## Which of the crystals of two elements reaches the wanted minimum direct gap

Which of 16 crystals of two elements reaches a minimum direct gap of 2.825 eV, within 0.200 eV? To answer this, the minimum direct gap is computed with PBE0 in VASP for one candidate at a time. Before these calculations, the crystal structures had been relaxed with a different method, PBEsol. For all candidates the mean atomic mass is known in advance, as the following table shows.

```
candidate	structure	mean atomic mass (u)
FeSe2	Pnnm	71
Li3P	Fm-3m	13
Li2O	antifluorite	10
AlF3	ReO3 type	21
PdP2	C2/c	56
MgSe	rock salt	52
BaS	rock salt	85
InAs	wurtzite	95
B2Te5	I4/m	94
SiGe	wurtzite	50
Ag2O	Pn-3m	77
AlSb	zinc blende	74
V2O5	Pmmn	26
Sc2O3	P-3m1	28
Na3P	P6_3/mmc	25
CeO2	fluorite	57
```

The choice is guided by earlier results for crystals of two elements, where the minimum direct gap is mostly smaller when the mean atomic mass is higher.

The search starts with Ag2O, and the calculation gives 1.977 eV. Since the result lies below the target, a crystal with a lower mean atomic mass is taken next: FeSe2, at 71 u, which gives 2.806 eV. With this value the crystal meets the requirement, and no further candidates need to be calculated.